The task is to find the biaxial strain in the (100) plane that gives TiTaSi4 (P2_1/m) a volume per atom of 14.69 Å³ within 0.01 Å³. Each run is an r2SCAN calculation in VASP. We can run the calculations at -0.5, 0, +0.5 and +1 % and at no other setting.

The first run, at +0.5 %, gives 14.61 Å³.

So far the value is too low. The next setting follows from the fact that stretching a crystal usually gives it more volume, which points to +1 %. Its result is 14.69 Å³. With this result inside the tolerance, the search is complete after two runs.